Finding a crystal with a chosen ionisation energy among films with (110) faces

Out of 12 films with (110) faces, the goal is one with an ionisation energy of 5.80 eV, within 0.10 eV. Candidates are calculated one after another with HSE06 in VASP. The crystal structures were relaxed beforehand with PBEsol, not with the method used for these values.

Here are the band gaps of the candidates, taken from calculations done before:

\begin{tabular}{lrrr}
\hline
candidate & crystal structure & film & band gap (eV) \\
\hline
Mg3ClF5(110) & – & 10 Å, Cl at the surface & 4.212 \\
RbI(110) & CsCl type & 15.4 Å & 4.202 \\
GeSn(110) & zinc blende & 8.7 Å, H-capped & 1.387 \\
Hg2TeSe(110) & Pmc2\_1 & 7.7 Å & 1.276 \\
AgCl(110) & rock salt & 9.6 Å & 2.420 \\
SiGeO4(110) & I4\_1md & 4.3 Å & 5.014 \\
CdSe(110) & zinc blende & 6.4 Å & 2.420 \\
InP(110) & – & 8 Å, P at the surface & 1.978 \\
BeSnSb2(110) & – & 11 Å, Sb at the surface & 0.306 \\
Sc2Si2O7(110) & C2/m & 15.2 Å & 6.132 \\
AlAs(110) & zinc blende & 16.1 Å & 1.677 \\
CdS(110) & zinc blende & 6.2 Å & 2.807 \\
\hline
\end{tabular}

Looking at earlier results for films with (110) faces, the ones with a larger band gap mostly show a higher ionisation energy, so the band gap serves as a guide in the choice.

I started with SiGeO4(110), which gives 9.95 eV. Too high. A smaller band gap should help, so BeSnSb2(110) is next, with a band gap of 0.306 eV, and it gives 4.83 eV. The linear estimate through the last two runs is a band gap near 1.198 eV. The best match left is Hg2TeSe(110), with 1.276 eV, giving 5.51 eV. A straight line through the last two results puts the target at a band gap of about 1.690 eV. Of the remaining candidates, AlAs(110) comes nearest (1.677 eV), and it gives 5.82 eV. The answer is AlAs(110), with 5.82 eV, found after four runs.